Question: which of the 17 crystals that contain sulfur reaches a mean nearest-neighbour distance of 2.97 Å, within 0.03 Å? It is answered by calculating one candidate at a time with AM05 in VASP 6.6.1.

Each candidate's mean atomic mass is listed here:

```
candidate	structure	mean atomic mass (u)
Ga2GeS	I-42d	61.03
Pb7Se3S4	R3m	129.68
CdS	NiAs type	72.23
Hg4TeSe2S	Pm	140.00
SnS2	Pbcn	60.94
Sn4Se3S	Pm-3m	92.98
InTlSeS	R3m	107.56
Ga2TeS	P4/mmm	74.78
Ga2CdS4	I-4	54.30
Na2LiCuS2	P-6m2	30.10
MgSnPb4S6	P2/m	97.01
Pb4Se3S	Pm-3m	137.22
Cd4TeSeS2	P3m1	90.04
WS3	ReO3 type	70.00
Cd5Se2S3	I-4m2	81.62
Ga2CuPS2	I-4m2	49.68
MgCdTeS	Cm	74.09
```

Earlier results for crystals that contain sulfur show that those with a higher mean atomic mass mostly have a larger mean nearest-neighbour distance. This guides the choice of the next candidate. Candidate one, SnS2, has a mean nearest-neighbour distance of 2.53 Å. Too low. Next is Pb7Se3S4, chosen for its higher mean atomic mass of 129.68 u, and it gives 2.98 Å. The calculation for Pb7Se3S4 gives 2.98 Å, which meets the target. In total, two runs were made.